The aim was to find which of 10 films with (11-20) faces had an ionisation energy of 4.29 eV, within 0.10 eV. The ionisation energy was calculated with vdW-DF-cx in VASP for one candidate at a time. Structural relaxation had been carried out separately, with r2SCAN, prior to these calculations.

For each candidate, the band gap obtained in earlier calculations is listed in the table that follows.

```
candidate         crystal structure    film  band gap (eV)
Cd2SeS(11-20)                  P3m1   8.4 Å            1.7
Al3Ga2Sb5(11-20)                R3m   8.7 Å            0.7
InP(11-20)                 wurtzite  10.4 Å            1.2
LiNbO3(11-20)                   R3c  10.3 Å            3.1
AlBSbN(11-20)                  P3m1   3.4 Å            1.7
SnPb2Se3(11-20)               P-3m1   8.6 Å            0.8
InBiTe2(11-20)                 R-3m   9.0 Å            0.3
SrBi2O6(11-20)                P-31m  11.1 Å            0.9
ZnHgTeSe(11-20)                P3m1   8.6 Å            1.1
LiBC(11-20)                P6_3/mmc   5.5 Å            0.9
```

The choice of candidates was guided by earlier results for films with (11-20) faces, in which the ionisation energy was mostly higher where the band gap was larger.

1. Starting with SrBi2O6(11-20), the calculation gave 7.00 eV.
2. The value lay above the target, so the search moved to a smaller band gap. For InBiTe2(11-20), with 0.3 eV, the calculation gave 4.27 eV.

This crystal satisfied the requirement of 4.29 eV, and the search closed after two runs.